**Finding the strain along [110] under uniaxial stress for a target product of resistivity and mean free path in LaC2 (I4/mmm)**

For LaC2 (I4/mmm), the product of resistivity and mean free path depends on the strain along [110] under uniaxial stress. This search finds the strain along [110] under uniaxial stress that gives a product of resistivity and mean free path of 12.316 ×10⁻¹⁶ Ω m², within 0.020 ×10⁻¹⁶ Ω m². The calculations are done with PBEsol in the unnamed plane-wave code. Only the settings -1, 0, +1 and +2 % are available for runs.

The starting setting is 0 %. The calculated value there is 12.116 ×10⁻¹⁶ Ω m². The value is too low. One run is not enough to know which way to go. A second run at +1 % provides this. It gives 12.304 ×10⁻¹⁶ Ω m². This value lies within the tolerance. The search is complete after two runs.